**Which of the crystals of space group C2/m has the required volume per atom**

We searched 11 crystals of space group C2/m for a volume per atom of 25.44 Å³ (tolerance 0.40 Å³), calculating one candidate after another with PBE+D3(BJ) in Quantum ESPRESSO 7.5.

The table lists the known mean atomic mass of every candidate.

```
candidate  mean atomic mass (u)
InAgCl4                    60.7
AlCl3                      33.3
CdHgCl4                    75.8
Mg2ZnCl6                   36.3
BiSbTe2Se                 133.0
Li2N3                      11.2
BiSbSe3                   113.5
SnSeS                      76.6
Li2P3                      21.4
AgBiCl4                    76.4
BiS2                       91.0
```

Earlier results for crystals of space group C2/m suggest that the volume per atom is mostly larger where the mean atomic mass is higher, and the search uses this as a guide.

The first candidate is AlCl3, with a volume per atom of 22.30 Å³. Since the value falls short, we chose InAgCl4, with a higher mean atomic mass of 60.7 u, and obtained 25.06 Å³. This crystal matches the target of 25.44 Å³, and the search stops.